Control of volume per atom in Ga5As4P (I-4) by biaxial strain in the (001) plane

Using PBE in ABINIT 10.8.3, runs at several settings of the biaxial strain in the (001) plane are made until the volume per atom of Ga5As4P (I-4) lies within 0.040 Å³ of 22.720 Å³. The available settings are limited to -1.5, -0.75, 0, +0.75 and +1.5 %.

The first run, at 0 %, gives 23.118 Å³. It is known that stretching a crystal usually gives it more volume. With the value so far too high, the search moves to −1.5 %, which yields 22.711 Å³. This run is within the tolerance, and the search concludes after two runs. Interpolation between the runs places exactly 22.720 Å³ at about −1.467 %.